Finding the share of In replaced by Al at which InN (wurtzite) reaches a target band gap

Calculations at the PW91 level in VASP were used to locate the share of In replaced by Al at which InN (wurtzite) attains a band gap of 2.94 eV, to within 0.20 eV. All calculations were carried out on structures that had been relaxed beforehand using PBE. Runs can be carried out only at 0, 33.3, 50, 83.3 and 100 %, with no intermediate settings.

Starting at 50 %, we obtain 1.43 eV.

As the value falls short of the target and one run alone gives no indication of direction, we tried 0 % next and obtained 0.00 eV.

The last step went in the wrong direction, so the next run was made on the other side, at 83.3 %, giving 2.95 eV.

This value is within the tolerance, so the search ends after three runs.

Interpolated between the runs, the setting giving precisely 2.94 eV lies at about 83.1 %.

Each of the runs mentioned above appears in the table below, which preserves the order of execution.

```
share replaced (%)  band gap (eV)
50                           1.43
0                            0.00
83.3                         2.95
```